We want the thickness of a film with (110) faces at which BeO (P4_2/mnm) has a band gap of 5.482 eV, to within 0.020 eV, and we find it with PBE calculations in GPAW. For the geometry, an earlier relaxation with PBEsol was used. Results can be obtained for 4.9, 8.2, 11.4 and 14.7 Å and nothing in between.

A first calculation at 14.7 Å yields 5.955 eV. The opening run sat at one end of the range of settings, and its value was too high. With only one direction left to explore, we move to 11.4 Å, which produces 5.940 eV.

This is closer, but not there yet. The next run goes further, to 8.2 Å, and gives 5.864 eV. The value is heading toward the target but falls short, so we push on to 4.9 Å, which gives 5.490 eV. This meets the target of 5.482 eV within the tolerance, so no further runs are needed. In all, the search took four runs.

The table below lists every run described above, in the order in which they were made.

```
thickness (Å)  band gap (eV)
14.7                   5.955
11.4                   5.940
8.2                    5.864
4.9                    5.490
```